The aim is to find the pressure at which the product of resistivity and mean free path of Ta (bcc) reaches 4.062 ×10⁻¹⁶ Ω m², within 0.030 ×10⁻¹⁶ Ω m². Calculations with r2SCAN in VASP are used to answer this. Calculations are available only at the settings 0, 5, 10 and 20 GPa.

The initial run is made at 0 GPa and gives 4.333 ×10⁻¹⁶ Ω m². First run: extreme setting, value too high. Only the settings on one side remain, so 5 GPa comes next. Result: 4.223 ×10⁻¹⁶ Ω m². From the last two runs, a linear estimate puts the target at roughly 12.3 GPa. At 10 GPa, the nearest setting available, the result is 4.123 ×10⁻¹⁶ Ω m². The last run came closer but fell short, so the setting is moved further, to 20 GPa. This gives 3.957 ×10⁻¹⁶ Ω m². The search ends without a suitable setting. The target of 4.062 ×10⁻¹⁶ Ω m² falls between the results for the neighbouring settings 10 GPa and 20 GPa, yet both lie outside the tolerance. The nearest result is that of 10 GPa, at 4.123 ×10⁻¹⁶ Ω m², and linear interpolation places the target at about 13.7 GPa.